The goal is to find the pressure at which the band gap for MgZn4O5 (I-4m2) comes to 1.08 eV, within 0.01 eV. I ran PBEsol calculations in Quantum ESPRESSO 7.5 at several settings. For reference, the setup only allows runs at 0, 2.5, 5 and 7.5 GPa.

The first setting tried is 0 GPa, which gives 1.02 eV. That first value was too low, and because it came from the setting at the edge of the range, there's just one direction left to try. 2.5 GPa came next and gave 1.05 eV.

Going by a straight line through the previous two points, the target should be near 5.0 GPa. At 5 GPa, the nearest setting on offer, the result is 1.08 eV. This one is inside the tolerance, which ends the search.